Finding the biaxial strain in the (0001) plane that gives GaBAs2 (R3m) a chosen density

The aim is to find the biaxial strain in the (0001) plane at which GaBAs2 (R3m) has a density of 5.272 g/cm³, within 0.010 g/cm³. The runs use LAK in VASP. Runs can be made at -2.25, -1.5, -0.75 and 0 % only.

A first calculation at -1.5 % yields 5.199 g/cm³. The last result was too low. In general, stretching a crystal usually lowers its density. This led to -2.25 % as the next setting, with a result of 5.267 g/cm³. This is within the tolerance, and the search ended.